Finding the biaxial strain in the (0001) plane at which GaN (wurtzite) reaches a target minimum direct gap

Which biaxial strain in the (0001) plane gives GaN (wurtzite) a minimum direct gap of 1.61 eV? We accept results within 0.02 eV. The calculations use CP2K with LDA. The available settings are 0, +1, +2 and +3 %. Runs at any other setting are not possible.

Our first calculation is at +1 %. It yields 1.90 eV.

This is too high. One run does not show which way to go, so we try +3 %. It gives 1.61 eV. This meets the target. The search is over after two runs.